# How the biaxial strain in the (100) plane can be chosen to give V2H (I4_1/amd) a set density

The question for V2H (I4_1/amd) is this: at which biaxial strain in the (100) plane does its density come to 6.045 g/cm³, within 0.010 g/cm³? Calculations with PBE in VASP 6.6.1 will tell us. In answering this, we are restricted to the settings at which a run can be made, namely -2, -1, 0, +1 and +2 %.

We begin at 0 %, where the calculation yields 5.904 g/cm³.

We know that stretching a crystal usually lowers its density. With the current value too low, this points us toward −1 %, and the run there gives 5.974 g/cm³.

A straight line through the last two runs reaches the target at about −2.0 %. The nearest available setting is −2 %, which gives 6.045 g/cm³.

Since this is within the tolerance of the target, the search ends at this point.